Here we search for the share of Sr replaced by Ba that gives Sr2I2O (Ibam) a lattice parameter b of 13.062 Å, within 0.050 Å, using MACE-MPA-0 in MACE 0.3.16. Keep in mind that runs can be done at 0, 25, 50, 75 and 100 % and nowhere in between.

The search begins at 50 %, which gives 13.698 Å. That is too high, and one run does not show which way to go, so we try 25 %. It gives 13.386 Å. Closer, but not there yet, so the next run goes on to 0 %: 13.084 Å. This is within the tolerance, so the search stops here.